We want to know at which pressure the effective hole mass of ZnTe (P6_422) comes to 0.24 mₑ, allowing a deviation of 0.01 mₑ. Calculations with PBEsol in VASP give the answer. The set of allowed settings is limited to 0, 2, 4, 6 and 8 GPa.

As a starting point, we take 6 GPa. The result is 0.19 mₑ.

The result lies too low. One point alone does not show the trend, so we add a run at 8 GPa, which yields 0.25 mₑ.

That is close enough to 0.24 mₑ, and no further runs are needed.

Between the runs, an interpolation gives about 7.67 GPa as the point where the value equals 0.24 mₑ exactly.